The task is to bring the band gap of WSnO5 (Pm) to 0.64 eV, within 0.01 eV, by changing the strain along [001] under uniaxial stress. Each run is a PBE calculation in GPAW 26.7.0. The choice is limited to -3.6, -2.4, -1.2 and 0 %. A run at a setting in between is not possible.

Our first calculation is at 0 %. It yields 0.51 eV.

The first setting lies at the end of the range. Its value is too low. So the search continues on the one side that is left, with -2.4 %. This gives 0.64 eV. This meets the target. The search is over after two runs.